### Adjusting the strain along [0001] under uniaxial stress to reach a set density in VCoNiSi3 (R3m)

The aim was to find the strain along [0001] under uniaxial stress for which VCoNiSi3 (R3m) has a density of 5.402 g/cm³, to a tolerance of 0.005 g/cm³. Calculations were carried out with PBEsol in the unnamed code. Runs are available at 0, +1.2, +2.4 and +3.6 % and at no other settings.

The first calculation, at 0 %, gave 5.433 g/cm³. The value obtained so far was too high. Since stretching a crystal usually lowers its density, the next run used +2.4 %, which gave 5.367 g/cm³.

A linear estimate based on the last two runs places the target near +1.1 %. We therefore calculated at +1.2 %, the closest available setting, and obtained 5.400 g/cm³. With this value inside the tolerance, the search was concluded.